### A search among crystals that contain germanium for a given minimum direct gap

This page tracks a search through 12 crystals that contain germanium for a minimum direct gap of 2.035 eV within 0.100 eV, with each candidate calculated separately in the unnamed plane-wave code at the PBEsol level. From previous calculations we already know the formation energy of each candidate. These values are listed here.

| candidate | structure | formation energy (eV/atom) |
|---|---|---|
| Mg2HfGeO6 | R3 | −2.675 |
| Si3Ge3N8 | Pm | −0.675 |
| SiGe5N8 | Pm | −0.324 |
| HfSi2Ge3N8 | Pm | −0.666 |
| GeO2 | P3_121 | −1.661 |
| Si4GeC5 | R3m | −0.135 |
| Zr2HfGeO8 | Pm | −2.887 |
| ThGeO4 | I4_1/a | −2.838 |
| OsGe | P2_13 | 0.076 |
| Be2GeSnAs4 | I-4 | −0.153 |
| Si14GeSn | P-42m | 0.037 |
| ZrGeO4 | C2/m | −2.523 |

Since earlier results for crystals that contain germanium show that those with a higher formation energy mostly have a smaller minimum direct gap, we let the formation energy guide which candidate comes next.

1. The search begins with SiGe5N8, at 2.470 eV.
2. Because the result is too high, we choose Si14GeSn next, whose formation energy of 0.037 eV/atom is higher. Its value is 0.202 eV.
3. A linear estimate based on the last two results points to a formation energy of about −0.255 eV/atom. Among the candidates still open, Be2GeSnAs4 (−0.153 eV/atom) is nearest, giving 0.825 eV.

The search is closed without a match. In the course of three runs, the computed results and the search rule together indicated that the crystal we want should have a formation energy between −0.324 eV/atom and −0.153 eV/atom, yet none of the candidates still left to try has a formation energy in that span. The closest we came was with SiGe5N8, at 2.470 eV.